Using VASP with r2SCAN, we searched for the pressure that brought the mean nearest-neighbour distance of Ni4Si3Ge (P2_1) to 2.273 Å, within a tolerance of 0.001 Å. Only the settings 0, 2, 4, 6 and 8 GPa were available for the calculations.

The search began at 0 GPa, which gave 2.279 Å.

The result was too high, so the next setting was taken on the side indicated by the relation that pressure usually brings the atoms closer together. 2 GPa was then calculated, giving 2.273 Å.

The target was met at 2 GPa, with 2.273 Å, after two runs.